In this section, the thickness of a film with (110) faces was sought at which the work function of TiVCN (P4/mmm) reached 3.602 eV to within 0.030 eV. The runs were made with r2SCAN+rVV10 in VASP 6.6.1. Before these calculations, the structures had been relaxed with a different method, r2SCAN. No settings other than 4.1, 6.2, 8.3 and 10.4 Å could be used for the runs.

A first run was made at 4.1 Å. It gave 3.285 eV. The opening run sat at the limit of the available settings and fell short of the target. With every remaining setting lying on one side, 6.2 Å followed and gave 3.584 eV. The result was therefore close enough to the target of 3.602 eV, and no further runs were made.